Among 10 crystals of two elements, a crystal is sought whose band gap is 2.28 eV ± 0.10 eV. Candidates are calculated one by one with mBEEF in VASP 6.6.1. Crystal structures were relaxed beforehand with r2SCAN+rVV10.

Known mean atomic mass of the candidates:

```
candidate  structure  mean atomic mass (u)
Se2C          rutile                  56.7
Se2C          Pna2_1                  56.7
Sn2Te           Cmcm                 121.7
Ge2Te           Cmcm                  91.0
PbS             Cmcm                 119.6
ZnS             Cmcm                  48.7
CrF6             R-3                  23.7
Se2C       CdI2 type                  56.7
Si2Te           Cmcm                  61.3
MgS             Cmcm                  28.2
```

The choice is guided by earlier results for crystals of two elements, in which a higher mean atomic mass was mostly accompanied by a smaller band gap.

Run 1: Ge2Te, 0.00 eV.

The value is below the target, which calls for a lower mean atomic mass. MgS, at 28.2 u, gives 3.68 eV.

A linear estimate gives about 52.1 u for the mean atomic mass required. Among the candidates not yet calculated, ZnS is closest at 48.7 u. Its result is 0.83 eV.

For the target of 2.28 eV, the results so far and the search rule place the mean atomic mass of the wanted crystal between 28.2 u and 48.7 u. None of the untried candidates falls within these bounds. The nearest value found was 3.68 eV, for MgS.